The question is which share of Si replaced by Ge brings the longitudinal speed of sound of Si (diamond) to 6.41 km/s, within 0.20 km/s. It is answered with PBE in VASP 6.6.1. Values are available at 0, 25, 50, 75 and 100 %. Other settings have no entries.

We start at 75 %. This gives 5.52 km/s. Too low. A single run gives no direction, so we try 100 %. The result is 4.76 km/s. A linear estimate places the target at about 46 %. So the next run is at 50 %, which gives 6.30 km/s. This is within the tolerance. The search ends here.

All runs from this search are listed below in the order they were made.

| share replaced (%) | longitudinal speed of sound (km/s) |
|---|---|
| 75 | 5.52 |
| 100 | 4.76 |
| 50 | 6.30 |